**Selecting from crystals of space group Fmmm by their volumes per atom**

The target is a volume per atom of 15.7 Å³, with a tolerance of 0.4 Å³, and the candidates are 9 crystals of space group Fmmm. Their volume per atom is calculated one by one with LDA in VASP. The mean atomic mass of every candidate is already known and is listed in the following table.

\begin{tabular}{lr}
\hline
candidate & mean atomic mass (u) \\
\hline
B & 11 \\
H & 1 \\
Si & 28 \\
Nb2Ru & 96 \\
Hg & 201 \\
HBr & 40 \\
Li5Pb3 & 82 \\
Sn & 119 \\
I & 127 \\
\hline
\end{tabular}

Among crystals of space group Fmmm, earlier results show that those with a higher mean atomic mass mostly also have a larger volume per atom. This trend guided the choice of candidates. The search begins with Li5Pb3, for which the calculation gives 20.4 Å³. Since the result lies above the target, the next candidate should have a lower mean atomic mass. This is HBr, with 40 u, and its calculation gives 20.4 Å³. As this is above the target, the next candidate is H, whose mean atomic mass of 1 u is lower. Its calculation yields 15.7 Å³. With this result the search is complete: this crystal is the one that was looked for, and it took three runs to find it.